# Tuning the volume per atom of SrCaZrTiO6 (P-42c) through the strain along [001] under uniaxial stress

At which strain along [001] under uniaxial stress does SrCaZrTiO6 (P-42c) reach a volume per atom of 12.05 Å³, within 0.01 Å³? This is answered with LDA calculations in the unnamed plane-wave code. Only the settings -1, 0, +1 and +2 % are available for calculation.

Starting at -1 %, the result is 11.96 Å³.

The search has so far given a value that is too low. We used the fact that stretching a crystal usually gives it more volume to choose the next setting. That setting is +1 %. The result is 12.06 Å³.

This is within the tolerance. The search is complete.

An interpolation between the runs gives about +0.80 % for exactly 12.05 Å³.